The question here is what biaxial strain in its plane brings the band gap of AuCl (single layer) to 2.237 eV, within 0.004 eV. Runs with WC in FLEUR are used to find it. The geometries were not relaxed with the method used for the values here, but with PBE. The data set contains runs for -1, -0.5, 0, +0.5 and +1 %, and for no other settings.

The first run, at 0 %, gives 2.216 eV. That is too low, but one result alone does not tell which way to move. So the next run is at +1 %, which gives 2.257 eV. Following a straight line through the two most recent runs, the target would be met at roughly +0.51 %. At +0.5 %, the nearest setting, the result is 2.237 eV. This meets the target of 2.237 eV within the tolerance. The search took three runs in total.

All runs from this section appear in the table that follows, listed in the order they were made.

```
strain (%)  band gap (eV)
0                   2.216
1                   2.257
0.5                 2.237
```